**Finding a crystal with a target band gap among crystals that contain magnesium**

Among 13 crystals that contain magnesium, I looked for one with a band gap of 5.580 eV (within 0.200 eV), calculating candidates one by one with mBJ in VASP 6.6.1. The crystal structures had been relaxed with PBEsol before these calculations. Each candidate's mean atomic mass, which was available beforehand, is given below.

```
candidate	structure	mean atomic mass (u)
Mg2Zn3O5	Cm	32
MgZnSe2	P3m1	62
MgZrAl2O6	P4/mmm	27
Rb2MgZnH6	Fm-3m	27
Mg3ZnF8	Immm	24
Mg2Zn3Te5	Imm2	88
MgCr2Se4	spinel	63
MgCdSeS	R3m	62
MgO	P4_2/mnm	20
Mg3ZnHg2O6	C2	53
Mg4CdO5	Immm	29
MgSnSe2	Pm	75
LiMg14SbO16	P4/mmm	23
```

The choice of the next candidate is guided by earlier results for crystals that contain magnesium, in which a higher mean atomic mass mostly coincided with a smaller band gap.

The first candidate is MgZrAl2O6, with a calculated band gap of 2.687 eV. Since the result is below the target, I chose a crystal with a lower mean atomic mass, namely LiMg14SbO16 (23 u), which gave 2.006 eV. This result for LiMg14SbO16 runs against the expected trend, so the mean atomic mass cannot be relied on entirely. Since the result is below the target, I chose a crystal with a lower mean atomic mass, namely MgO (20 u), which gave 5.704 eV. This is the crystal in question, and the search ends after three runs.